The aim of this series of runs is to find the pressure at which the volume per atom of AlBN2 (P-6m2) reaches 11.71 Å³, within 0.04 Å³. Each run is a PBE+D3(BJ) calculation in GPAW 26.7.0. The settings available for runs are 0, 0.5, 1, 1.5 and 2 GPa, and each run uses exactly one of them.

A first calculation at 0 GPa returns 12.12 Å³. The result up to here was too high. Given that pressure lowers the volume per atom, the appropriate next setting was 0.5 GPa, and it gave 11.89 Å³. From a straight line through the previous two points, the target should lie at about 0.89 GPa. The run at 1 GPa, the closest setting available, returns 11.71 Å³. That result lies close enough to the target of 11.71 Å³, and no further runs were needed.